Goal for SiC (wurtzite): find the pressure that gives a volume per atom of 10.039 Å³, to within 0.040 Å³. Runs are done in Quantum ESPRESSO at the PBEsol level. The available settings are 0, 5, 10 and 20 GPa, and no others can be run.

The first setting tried is 0 GPa, which gives 10.335 Å³. So far the value is too high. Known from physics: pressure lowers the volume per atom. Next run uses 10 GPa and gives 9.916 Å³. A straight line through the last two runs reaches the target at about 7.1 GPa. The nearest available setting is 5 GPa, which gives 10.115 Å³. Neither 5 GPa nor 10 GPa comes within the tolerance, though 10.039 Å³ lies between their results and no setting lies between them. Nearest: 5 GPa, with 10.115 Å³. Drawing a straight line between the results gives about 6.9 GPa.